A crystal with a set maximum zone-centre phonon frequency without LO shift, sought among crystals of space group P6_3/mmc

Among 16 crystals of space group P6_3/mmc, one with a maximum zone-centre phonon frequency without LO shift of 524.73 cm⁻¹, within 30.00 cm⁻¹, is to be found. Candidates are calculated one at a time with r2SCAN in GPAW 26.7.0. Earlier calculations give the following values of mean nearest-neighbour distance for the candidates.

| candidate | mean nearest-neighbour distance (Å) |
|---|---|
| MoB2 | 1.95 |
| BaIn2P2 | 2.77 |
| KZnP | 2.71 |
| K3Sb | 3.53 |
| NaBeSb | 2.71 |
| CaCuSb | 2.80 |
| BaHCl | 2.81 |
| SrHCl | 2.63 |
| LiTaTe2 | 2.83 |
| Li3P | 2.48 |
| Si | 2.35 |
| Sn | 2.83 |
| Ir2Si | 2.51 |
| Na3P | 2.88 |
| Ti3Al | 2.82 |
| C | 1.54 |

Earlier results for crystals of space group P6_3/mmc show that those with a larger mean nearest-neighbour distance mostly have a lower maximum zone-centre phonon frequency without LO shift. This was used to guide the choice. For Sn, taken first, the maximum zone-centre phonon frequency without LO shift is 193.64 cm⁻¹. Below target, so the next candidate has a smaller mean nearest-neighbour distance: Si at 2.35 Å, giving 513.82 cm⁻¹. The crystal sought has been found.